I search for the strain along [0001] under uniaxial stress that gives LuZnAgP2 (P3m1) a minimum direct gap of 1.04 eV, within 0.01 eV. The runs use rSCAN in GPAW. The structures come from an earlier relaxation with PBEsol, not with the method used here. Keep in mind that the setup allows -1, 0, +1 and +2 % and nothing else.

I start at 0 % and get 1.15 eV.
The value lies above the target. To find the direction, I add a run at +2 %, which gives 1.04 eV.
That result is close enough to 1.04 eV, and the search ends after two runs.